**A target band gap among crystals of space group I4mm that contain oxygen**

The task: find, among 9 crystals of space group I4mm that contain oxygen, a crystal whose band gap is 2.982 eV within 0.100 eV. We run LDA in GPAW, one candidate at a time. The crystal structures were relaxed beforehand with PBE, a different method from the one used here. Listed below is the known mean atomic mass for each of the candidates.

| candidate | mean atomic mass (u) |
|---|---|
| LaMgAlO4 | 36.3 |
| SrMgTi2O6 | 30.4 |
| SrLaGaO4 | 51.5 |
| AlBiTeO2 | 79.1 |
| SrScGaO4 | 38.0 |
| InBiTeO2 | 96.7 |
| SrTi2PbO6 | 48.7 |
| WGeO5 | 48.1 |
| GaBiTeO2 | 87.7 |

In earlier results for crystals of space group I4mm that contain oxygen, the band gap was mostly smaller where the mean atomic mass was higher. This tells us which candidate to try next.

1. The first candidate is InBiTeO2, and its band gap comes out as 0.000 eV.
2. Too low, which points to a lower mean atomic mass. SrScGaO4, at 38.0 u, gives 3.024 eV.

That is close enough to 2.982 eV. This crystal is the answer, and the search took two runs.